Among 10 crystals of three elements, one with an effective hole mass of 0.6 mₑ (tolerance 0.1 mₑ) is sought. Each candidate is calculated separately, AM05 in VASP 6.6.1. The crystal structures had been relaxed with PBE before these calculations.

From earlier calculations, the band gap of each candidate is known:

```json
[
  {"candidate": "TaSbO5 (Pm)", "band gap (eV)": 1.075},
  {"candidate": "AlGa2As3 (Cm)", "band gap (eV)": 0.482},
  {"candidate": "TiSiO4 (Cmmm)", "band gap (eV)": 1.029},
  {"candidate": "ScInN2 (R-3m)", "band gap (eV)": 1.794},
  {"candidate": "Si6GeC7 (R3m)", "band gap (eV)": 1.608},
  {"candidate": "Al4GaAs5 (Imm2)", "band gap (eV)": 1.355},
  {"candidate": "Ge2N2O (Cmc2_1)", "band gap (eV)": 2.507},
  {"candidate": "Pb3SeS2 (Imm2)", "band gap (eV)": 0.457},
  {"candidate": "Si2GeN4 (R3m)", "band gap (eV)": 2.463},
  {"candidate": "Ba2MgCl6 (P-3m1)", "band gap (eV)": 3.706}
]
```

The choice of candidates follows a trend seen earlier for crystals of three elements. Those with a larger band gap mostly have a larger effective hole mass.

Run 1, Al4GaAs5: 0.2 mₑ. Too low. Si6GeC7, whose band gap is 1.608 eV, is larger in band gap and gives 0.6 mₑ. That is within the tolerance around the target of 0.6 mₑ, so this crystal is the answer. The search took two runs.